The aim is to find the share of O replaced by Se at which PdO (P4_2/mmc) attains a density of 8.52 g/cm³, to within 0.06 g/cm³. Calculations with LDA in SIESTA provide the answer. We restrict the runs to 0, 25, 50, 75 and 100 %, and no intermediate settings are computed.

The first run, at 50 %, gives 8.02 g/cm³. The first value is too low, but the way up is not yet clear. A run at 75 % gives 7.89 g/cm³.

The direction of the last step is wrong. A run at 25 %, on the opposite side, gives 8.22 g/cm³. The direction is right, but the step falls short. At 0 %, further along, we obtain 8.49 g/cm³. This meets the target of 8.52 g/cm³ within the tolerance, so no further runs are needed.

For reference, the table below gives the full sequence of runs described so far.

\begin{tabular}{lr}
\hline
share replaced (\%) & density (g/cm³) \\
\hline
50 & 8.02 \\
75 & 7.89 \\
25 & 8.22 \\
0 & 8.49 \\
\hline
\end{tabular}